## Finding the biaxial strain in the (001) plane that gives Ga3AlN4 (Pm) a target mean nearest-neighbour distance

This workflow looks for the biaxial strain in the (001) plane that brings the mean nearest-neighbour distance of Ga3AlN4 (Pm) to 1.912 Å, with a tolerance of 0.001 Å. The calculations use PET-OMAD-S in UPET. Runs are available only at the following settings: -2.25, -1.5, -0.75 and 0 %.

Starting at 0 %, the calculation returns 1.919 Å. A result that is too high can be corrected with a known relation, namely that stretching a crystal usually moves its atoms apart. Following it, the search continues at −1.5 %, which gives 1.908 Å. The last two results define a straight line that reaches the target at about −0.95 %. Since the closest setting available is −0.75 %, the next run uses it and gives 1.914 Å. The search ends without a setting inside the tolerance. Between −1.5 % and −0.75 %, two adjacent settings, the result passes through 1.912 Å, yet neither run is close enough. The nearer one is −0.75 %, giving 1.914 Å, and a linear estimate puts the target at roughly −1.00 %.